### A search over the share of Ga replaced by In for a target estimated Vickers hardness of Ga6Sb5As (Cm)

For Ga6Sb5As (Cm), I determine with PET-OMat-S calculations in UPET the share of Ga replaced by In at which the estimated Vickers hardness comes to 2.79 GPa within 0.06 GPa. Only the settings 16.7, 50, 83.3 and 100 % could be computed, so the answer has to be chosen from among them.

The initial run at 16.7 % gives a value of 4.01 GPa. My first result, obtained at one limit of the settings, exceeded the target. With only one direction left to explore, I ran 50 % next and obtained 3.40 GPa. From a linear estimate based on the last two runs, I expect the target near 83 %. I run the closest available setting, 83.3 %, and obtain 2.94 GPa. A linear estimate from the last two points gives about 94 %. I therefore run at 100 %, the nearest available setting, and get 2.76 GPa. The result agrees with 2.79 GPa within the tolerance, which concluded the search. In total I made four runs.

All calculations described above appear in the following table, in the order they were made.

```
share replaced (%)  estimated Vickers hardness (GPa)
16.7                                            4.01
50                                              3.40
83.3                                            2.94
100                                             2.76
```